**Finding the pressure that gives SiC (P6_3/mmc) a chosen lattice parameter c**

This example asks at which pressure the lattice parameter c of SiC (P6_3/mmc) equals 6.84 Å, to within 0.05 Å. We answer it by calculations in VASP 6.6.1 with r2SCAN+rVV10. Calculations are available only at the following settings: 0, 2, 4 and 8 GPa.

We start at 0 GPa and obtain 7.21 Å. The value so far is too high. Since pressure usually shortens the lattice parameters, the next setting should lie on the side this indicates, so we try 2 GPa. It gives 6.83 Å. The search therefore ends after two runs, since the result is within the tolerance. An interpolation between the runs places a value of exactly 6.84 Å at roughly 1.95 GPa.